Using PBE in the unnamed plane-wave code, we calculate the density of 11 crystals with the zinc-blende structure that contain carbon one at a time until one comes to 9.804 g/cm³, within 0.400 g/cm³. As a guide, the following table lists the mean atomic mass of each candidate, which is known beforehand.

```
candidate  mean atomic mass (u)
CeC                       76.07
LuC                       93.49
LaC                       75.46
SbC                       66.89
SiC                       20.05
WC                        97.93
HfC                       95.25
IrC                      102.12
PtC                      103.55
BaC                       74.67
TiC                       29.94
```

Earlier results for crystals with the zinc-blende structure that contain carbon show that those with a higher mean atomic mass mostly have a higher density. This guides the choice of the next candidate.

We start with WC, whose density comes out as 12.543 g/cm³. The result lies above the target. We therefore move to LaC, with a lower mean atomic mass of 75.46 u, and obtain 5.203 g/cm³. From a straight line through the last two results, the target should lie at a mean atomic mass of about 89.55 u. Among the remaining crystals, LuC is closest with 93.49 u. Its result is 8.420 g/cm³. That is too low, so next we take a crystal with a higher mean atomic mass: HfC, whose mean atomic mass is 95.25 u. It gives 9.859 g/cm³. That matches 9.804 g/cm³ within the tolerance, so this crystal is the one sought, found after four runs.